### The biaxial strain in the (10-10) plane that gives Zr3O (P6_322) a chosen volume per atom

The task is to find a biaxial strain in the (10-10) plane for Zr3O (P6_322). At that biaxial strain in the (10-10) plane, the volume per atom should be 17.60 Å³, within 0.01 Å³. Calculations with PBEsol in VASP answer this. The settings at which a calculation may be performed are restricted to 0, +0.5, +1 and +1.5 %.

The search begins at 0 %. There the value is 17.43 Å³.

So far the result was too low. It is known that stretching a crystal usually gives it more volume. That pointed to +1 % as the next setting. The run gave 17.61 Å³. The target is met within the tolerance. That ends the search after two runs.